### Search over pressure for a target band gap of ZnSnO2 (P4mm)

At which pressure does ZnSnO2 (P4mm) reach a band gap of 1.26 eV, within 0.02 eV? This is determined by calculations with PBE+D3(BJ) in VASP 6.6.1. Runs exist for 0, 0.5, 1, 1.5 and 2 GPa only. Other settings are not covered.

The first run, at 1.5 GPa, gives 1.18 eV.

This is too low. A single run does not show which direction raises the value, so a second run is made at 0.5 GPa. It gives 1.37 eV.

Fitting a straight line to the last two results puts the target near 1.08 GPa. The run at 1 GPa, the closest available setting, gives 1.27 eV.

The result matches 1.26 eV within the tolerance. The search ends after three runs.

The runs described above are listed below in the order in which they were made.

| pressure (GPa) | band gap (eV) |
|---|---|
| 1.5 | 1.18 |
| 0.5 | 1.37 |
| 1 | 1.27 |